Search over strain along [100] under uniaxial stress for In2Ag9Au (Cmmm): the volume per atom should come to 18.122 Å³ within 0.008 Å³. Calculations: r2SCAN, VASP 6.6.1. The available settings are -1.6, -0.8, 0, +0.8 and +1.6 %, and no runs can be made at other values.

At 0 % the calculation gives 18.048 Å³. So far the result is too low. Because stretching a crystal usually gives it more volume, the search moves to +0.8 %. The result there is 18.100 Å³. Continuing in the same direction to +1.6 % gives 18.138 Å³. Neither +0.8 % nor +1.6 % gives a result within the tolerance, although the target of 18.122 Å³ lies between them and no setting lies between the two. The nearer result comes from +1.6 %: 18.138 Å³. Interpolating linearly gives roughly +1.26 % for the setting that would hit the target.